## Finding the biaxial strain in the (11-20) plane at which LiO (P6_3/mmc) reaches a target minimum direct gap

At which biaxial strain in the (11-20) plane does the minimum direct gap of LiO (P6_3/mmc) reach 2.169 eV, within 0.007 eV? Calculations with PBEsol in VASP answer this. Runs can only be done at -1, 0, +1 and +2 %. Nothing in between is available.

The first run, at 0 %, gives 2.124 eV. The value is below the target. To find the direction, a second run is made at +1 %, giving 2.067 eV.

From a linear estimate through the last two points, the target lies near -0.8 %. The closest available setting, -1 %, yields 2.165 eV. This meets the tolerance, which ends the search after three runs.